Screening crystals that contain silicon for a target transverse speed of sound

Which of 12 crystals that contain silicon has a transverse speed of sound of 2.04 km/s (tolerance 0.10 km/s)? Candidates are evaluated sequentially with SevenNet-0 in SevenNet.

The mean nearest-neighbour distance of the candidates, known from previous calculations, is listed below.

```
candidate           mean nearest-neighbour distance (Å)
YScSi2O7 (C2/m)                                  1.7410
ZrSiGeSnO8 (I-4m2)                               1.7793
Mg2SiGeO6 (Cm)                                   1.7634
Re2SiGe (P2_1)                                   2.4180
Ti3Co3Si2Ge (P-6)                                2.4254
Sc2TiSiO7 (Cm)                                   1.7912
TiSiPb2O6 (P4/mmm)                               2.0295
Si5C7 (Cm)                                       1.7192
Si5Sn3 (R3)                                      2.4890
TiSiN2O (Cm)                                     1.7330
HfCo2NiSi4 (Pm)                                  2.3652
NiPd2PtSi4 (Pm)                                  2.4023
```

For crystals that contain silicon, a lower transverse speed of sound is mostly found together with a larger mean nearest-neighbour distance, according to earlier results. Candidates are chosen accordingly.

The search starts with ZrSiGeSnO8: 3.91 km/s. This is above the target, so the next candidate has a larger mean nearest-neighbour distance: HfCo2NiSi4, with a mean nearest-neighbour distance of 2.3652 Å. It gives 2.37 km/s. Since the result is too high, the next candidate has a larger mean nearest-neighbour distance. Re2SiGe, with 2.4180 Å, gives 1.51 km/s. A straight line through the last two results places the target at a mean nearest-neighbour distance of about 2.3855 Å. The closest remaining candidate is NiPd2PtSi4 (2.4023 Å), which gives 1.98 km/s. As this result lies within tolerance of the target value, this crystal is the one sought.